Which biaxial strain in the (010) plane brings the band gap of MgPb2TeSe2 (Imm2) to 0.55 eV, within 0.01 eV? Calculations with PBEsol, carried out in Quantum ESPRESSO, settle this. Calculations can be run only at the settings -1.5, -0.75, 0, +0.75 and +1.5 %.

The first run, at +1.5 %, gives 0.71 eV. The opening run sat at one end of the range of settings. Its value is too high. This leaves only the settings on one side. The search continues with +0.75 %, which yields 0.66 eV.

A straight line through the last two runs reaches the target at about −0.90 %. The nearest available setting is −0.75 %, and it gives 0.55 eV. The tolerance is satisfied. The search therefore ends.

The following table gathers the runs just described. Their order is the order of execution.

```
strain (%)  band gap (eV)
1.5                  0.71
0.75                 0.66
−0.75                0.55
```